The 14 crystals that contain barium considered here are calculated one at a time with PBE in SIESTA 5.4.2, until one gives a mean nearest-neighbour distance of 2.9296 Å within 0.0400 Å. The known mean atomic masses of the candidates are as follows.

\begin{tabular}{lr}
\hline
candidate & mean atomic mass (u) \\
\hline
BaTe (rock salt) & 132.47 \\
BaZr2SnO6 (P4/mmm) & 53.45 \\
BaMgSO (R3m) & 52.42 \\
Ba2NbBiO6 (P4/mmm) & 67.25 \\
BaSr3Pb4 (Cm) & 153.62 \\
BaPtSn (P-6m2) & 150.37 \\
BaHf2PbO6 (P4/mmm) & 79.75 \\
Ba2TaBiO6 (P4/mmm) & 76.06 \\
BaCaCd2O4 (P4/mmm) & 58.28 \\
BaSe (rock salt) & 108.15 \\
Ba2SrZr3O9 (P-3m1) & 52.00 \\
BaSrHf2O6 (P4/mmm) & 67.79 \\
BaCO3 (R3m) & 39.47 \\
BaIn2SbP (P6\_3mc) & 103.94 \\
\hline
\end{tabular}

Among crystals that contain barium, a higher mean atomic mass has mostly gone with a larger mean nearest-neighbour distance in earlier results, and the choice is guided by this.

The search begins with BaCO3, which gives 1.6004 Å. The result falls short of the target. The next candidate is therefore BaTe, whose mean atomic mass is higher at 132.47 u, and it yields 3.5313 Å. Linear estimation from the last two results points to a mean atomic mass near 103.49 u. BaIn2SbP, whose mean atomic mass is 103.94 u, is the closest left, and it gives 2.9097 Å. With the target of 2.9296 Å met within the tolerance, the search ends here, after three runs, with this crystal.